# Share of Cl replaced by Br as a control on the lattice parameter c of ZrCl4 (P2/c)

The aim here is to find the share of Cl replaced by Br at which ZrCl4 (P2/c) attains a lattice parameter c of 6.502 Å, to within 0.020 Å. The lattice parameter c is computed with PET-MAD-S 1.6+D3(BJ) in UPET 0.3.1. No settings other than 0, 37.5, 62.5, 87.5 and 100 % were considered in the runs.

We begin at 100 %, where the calculation yields 6.568 Å. Starting from an end setting, the search obtained a value above the target, so only settings on the opposite side remain under consideration. Of these, 62.5 % is taken next and gives 6.415 Å.

Fitting a straight line to the last two results gives an estimate of about 84 %. The nearest available choice is 87.5 %, where the calculation returns 6.504 Å. This meets the target of 6.502 Å within the tolerance, which concludes the search after three runs.